This search looks among 14 crystals of three elements for one with a band gap of 1.7 eV, within 0.2 eV. Candidates are calculated one by one with mBJ in VASP 6.6.1. Relaxation of the structures was done earlier, with PBEsol.

The table below gives the mean atomic mass of each candidate, which is already known.

```
candidate	structure	mean atomic mass (u)
LiAuS2	Pnnm	67.0
KCdP	P4/nmm	60.8
LiNO3	R-3c	13.8
AlInSe3	R-3c	75.7
ScGaN2	R-3m	35.7
TiSiO4	Pmmm	23.3
BiSbTe3	Cc	142.7
NaCoO2	R-3m	28.5
HgCdTe2	R3m	142.1
GaCuO2	P6_3/mmc	41.3
ScInN2	P2/m	46.9
In3SbP2	C222_1	88.0
AlPO4	P-42_1m	20.3
WPbO4	I4_1/a	75.8
```

We choose candidates using a trend in earlier results for crystals of three elements. In these, the band gap is mostly smaller when the mean atomic mass is higher.

The first candidate is LiNO3. Its band gap comes out at 5.0 eV. The result is above the target. The next choice is In3SbP2, with a higher mean atomic mass of 88.0 u. It gives 1.0 eV. By a linear estimate, the target needs a mean atomic mass of about 75.0 u. Among the remaining crystals, AlInSe3 is closest at 75.7 u. Its result is 0.7 eV. The result for AlInSe3 moved away from the target, against the rule of thumb. So the mean atomic mass is not all that counts. The search goes on. Since the value is too low, we move to a lower mean atomic mass. The candidate is ScInN2 (46.9 u), which gives 2.5 eV. The last two results, on a straight line, put the target near 59.7 u in mean atomic mass. The nearest remaining candidate, KCdP (60.8 u), gives 1.8 eV. This is the crystal we were looking for. No more candidates are needed.